# Screening crystals of space group P4mm for a given density

Search over 12 crystals of space group P4mm for a density of 6.0 g/cm³, within 0.2 g/cm³. Method: MACE-MPA-0. Program: MACE. One candidate per run.

The mean atomic mass is known for all candidates and is given here.

| candidate | mean atomic mass (u) |
|---|---|
| Ca2HfSnO6 | 47.3 |
| Ba2ZrHfN4 | 75.1 |
| Fe3Co3Ni4 | 57.9 |
| TaVSi3Ge | 64.8 |
| Sr2ZrSnO6 | 48.1 |
| Ba2ZrTiO6 | 51.0 |
| TiAlNiRu | 58.7 |
| ZnCo3Au3Pd | 117.4 |
| CeTi2Ge2Sb | 83.8 |
| TiBiO3 | 61.0 |
| TiTaCo9Mo | 71.3 |
| Zr2Ge2SeO | 70.4 |

Trend for crystals of space group P4mm: higher mean atomic mass, mostly higher density. Used to guide the search.

1. First candidate: CeTi2Ge2Sb, with 6.5 g/cm³.
2. Above the target. A lower mean atomic mass is needed, so Ba2ZrHfN4 comes next, with 75.1 u. Its result is 6.7 g/cm³.
3. For Ba2ZrHfN4, the value moved the wrong way. The mean atomic mass is not the only factor. The search goes on. As the value exceeds the target, the next candidate is chosen with a lower mean atomic mass. This is TiTaCo9Mo (71.3 u), which yields 10.0 g/cm³.
4. TiTaCo9Mo goes against the rule of thumb. Its result is further from the target. The mean atomic mass alone does not decide. The search continues. As the value exceeds the target, a crystal with a lower mean atomic mass is chosen next. This is Sr2ZrSnO6, at 48.1 u, and the result is 5.6 g/cm³.
5. A linear estimate from the last two results gives a mean atomic mass of about 50.2 u. The nearest candidate left is Ba2ZrTiO6 (51.0 u). Result: 5.9 g/cm³.

This is the one that was looked for, with the target of 6.0 g/cm³ met.